Calculations in CP2K with PBE give the transverse speed of sound of one candidate at a time. The search covers 12 crystals that contain niobium. The target is 2.4 km/s, within 0.1 km/s.

The mean atomic mass of each candidate is already known:

```
candidate,mean atomic mass (u)
NbRuMo2 (Heusler),96.5
NbW (CsCl type),138.4
NbN (I4_1md),53.5
NbW2 (I4/mmm),153.5
Nb3W (P4/mmm),115.6
NbTe4 (P4/mcc),120.7
HfNbO4 (Cmmm),55.9
Nb6SiPb (Pm-3),99.1
NbRu3 (Cu3Au type),99.0
NbAlRu2 (Heusler),80.5
NbP4 (P4/mmm),43.4
NbZn3 (Cu3Au type),72.3
```

A rule from earlier results applies to crystals that contain niobium. Those with a higher mean atomic mass mostly have a lower transverse speed of sound. So the mean atomic mass guides the choice.

1. We start with NbRu3. The result is 3.4 km/s.
2. Above target, so the search turns to a higher mean atomic mass. NbW has 138.4 u and gives 2.4 km/s.

This is within the tolerance. It is the crystal we were looking for.